In search of the right biaxial strain in the (0001) plane: the maximum zone-centre phonon frequency without LO shift of MoP (NiAs type)

The aim here is to find the biaxial strain in the (0001) plane at which MoP (NiAs type) attains a maximum zone-centre phonon frequency without LO shift of 449.4 cm⁻¹, to within 1.0 cm⁻¹. The answer comes from calculations with LDA, run in CP2K 2026.2. Calculations are available only at the following settings: 0, +1, +2 and +3 %.

At 0 %, the starting point, the calculation returns 471.4 cm⁻¹. Since the first run already used an extreme setting and its result came out too high, there was no choice about the direction of the next step. That step was +1 %, with a result of 464.2 cm⁻¹. Drawing a straight line through the last two points places the target near +3.1 %. The run is made at +3 %, the nearest possible setting, and returns 449.9 cm⁻¹. That is close enough to the target of 449.4 cm⁻¹, so the search stops after three runs.